# Matching a wanted formation energy within crystals of space group P321

PBEsol calculations in GPAW, one candidate at a time, seek a formation energy of −1.350 eV/atom (within 0.100 eV/atom) among 16 crystals of space group P321.

The table lists the volume per atom of each candidate, as obtained in earlier calculations.

```
candidate	volume per atom (Å³)
TaNbC2	11.898
TiGeO4	19.432
InF3	17.672
GeSnO4	20.386
TaNbN2	11.208
SnSiO4	19.675
HfGeO4	21.430
Si3GeO8	16.324
SiGeO4	16.876
NbAl10W	15.609
HfSiO4	20.446
W2Mo4Si3C3	12.333
TiSiO4	18.981
SiCO4	11.396
ZrSiO4	20.485
TaNbCN	11.572
```

Among crystals of space group P321, those with a larger volume per atom have mostly had a lower formation energy in earlier results, and the choice of candidates follows this.

The search starts with NbAl10W, whose formation energy comes out as −0.187 eV/atom.

Since the value is too high, the search moves to a larger volume per atom: GeSnO4 (20.386 Å³), giving −1.432 eV/atom.

This crystal meets the target −1.350 eV/atom within the tolerance and ends the search after two runs.